## Crystals of space group Ama2 that contain sulfur screened for a target volume per atom

Among 8 crystals of space group Ama2 that contain sulfur, which one has a volume per atom of 22.310 Å³, within 0.100 Å³? To answer this, we calculate the volume per atom with PBEsol in VASP, one candidate after another.

For every candidate, the mean atomic mass is already known. The table lists it.

| candidate | mean atomic mass (u) |
|---|---|
| Cu2ZnSnS4 | 54.93 |
| ZnAg2SnS4 | 66.01 |
| CuInS2 | 60.62 |
| In2CuAgS4 | 66.16 |
| GaCuS2 | 49.35 |
| Mg2AlAgS4 | 38.96 |
| Ag2HgSnS4 | 82.91 |
| ZnCu2PbS4 | 65.99 |

Earlier results for crystals of space group Ama2 that contain sulfur show a pattern. Those with a higher mean atomic mass mostly have a larger volume per atom. This guides the choice of candidates. A first calculation, for Cu2ZnSnS4, gives a volume per atom of 19.549 Å³. The result lies below the target. We therefore turn to a crystal with a higher mean atomic mass: Ag2HgSnS4, at 82.91 u. Its value is 23.972 Å³. The value is too high. A lower mean atomic mass is called for, so ZnAg2SnS4 comes next (66.01 u). The result is 22.344 Å³. This crystal meets the requirement, and the search ends.